Target: a volume per atom of 10.113 Å³ for TiNb3N4 (R-3m), within 0.020 Å³. The setting varied is pressure, and each run is carried out with AM05 in SIESTA 5.4.2. Calculations can be carried out only at 0, 1.5, 3 and 6 GPa, so any answer is restricted to these settings.

We start at 0 GPa, which gives 10.247 Å³. At this point the result is too high. It is known that pressure lowers the volume per atom, so the search moves to 3 GPa, obtaining 10.158 Å³.

The last step went the right way but not far enough, so the next run is at 6 GPa. It gives 10.070 Å³. As the neighbouring settings 3 GPa and 6 GPa bracket 10.113 Å³ but both miss the tolerance, the search closes without a result. The nearest value is 10.070 Å³, obtained at 6 GPa, and a straight line between the two results meets the target at approximately 4.5 GPa.

The following table records each of the runs in turn, from first to last.

| pressure (GPa) | volume per atom (Å³) |
|---|---|
| 0 | 10.247 |
| 3 | 10.158 |
| 6 | 10.070 |